### Screening crystals that contain copper by formation energy

The task is to find, among 9 crystals that contain copper, a crystal with a formation energy of −0.6934 eV/atom, to within 0.0300 eV/atom. Each candidate is calculated separately with r2SCAN in VASP.

We start from what is known. The following table lists the mean atomic mass of each candidate.

| candidate | mean atomic mass (u) |
|---|---|
| CuAgPdBi (F-43m) | 121.70 |
| AlGaCu2Te4 (I-4) | 91.77 |
| HfCoCu2Se4 (I-42m) | 85.05 |
| CuRh2S4 (spinel) | 56.80 |
| ZnGa2In2CuO8 (Pm) | 44.71 |
| NiCu9Pt2 (Cmmm) | 85.06 |
| Cu2AuSn (Amm2) | 110.69 |
| CuIrMo2 (Pmm2) | 111.92 |
| ZrZnCu2Se4 (Ama2) | 74.95 |

Earlier results for crystals that contain copper show that those with a higher mean atomic mass mostly have a higher formation energy. We use this to guide the choice.

We start the search with Cu2AuSn and obtain 0.0327 eV/atom. That is too high, so next we pick a crystal with a lower mean atomic mass: ZrZnCu2Se4 (Ama2), at 74.95 u. It gives −0.7796 eV/atom. The last two results define a straight line. It reaches the target at a mean atomic mass of roughly 78.74 u, so we take HfCoCu2Se4, with 85.05 u. The result is −0.6223 eV/atom. The search ends here without a match. Judging by the results so far and the rule that guided the search, the wanted crystal should have a mean atomic mass between 74.95 u and 85.05 u. None of the untried candidates falls in that range. The closest result came from HfCoCu2Se4, at −0.6223 eV/atom.